The question is which pressure brings the band gap of CuI (zinc blende) to 1.35 eV, within 0.02 eV. Calculations with WC in FLEUR MaX-R8.1 answer it. Structure relaxation used a different method: PBE. The available settings are 0, 2, 4 and 8 GPa. No others can be run.

Run one is at 0 GPa. It gives 0.96 eV. The first setting lay at the edge of the range. The resulting value was too low. The search could only continue in one direction. It continued with 2 GPa. The value there is 1.08 eV.

Fitting a straight line to the last two points puts the target at about 6.5 GPa. The run at 8 GPa, the nearest option, gives 1.36 eV. This is close enough to 1.35 eV. The search is complete.